# Locating a target shortest interatomic distance for SiC (P6_3mc) by varying the shear strain ε_xz

The question is at which shear strain ε_xz the shortest interatomic distance of SiC (P6_3mc) reaches 1.889 Å, to within 0.001 Å. Calculations with the unnamed code at the PBE level are used to answer it. Calculations are, however, available only at 0, +0.4, +0.8, +1.2, +1.6 and +2 %, so the answer must be drawn from these settings alone.

We begin at 0 %, which gives 1.893 Å. +0.8 % is taken next, because the first run, made at the outermost setting, returned a value that was too high and so left only one direction open. The value at +0.8 % is 1.889 Å. This falls within the tolerance, and the search concludes after two runs.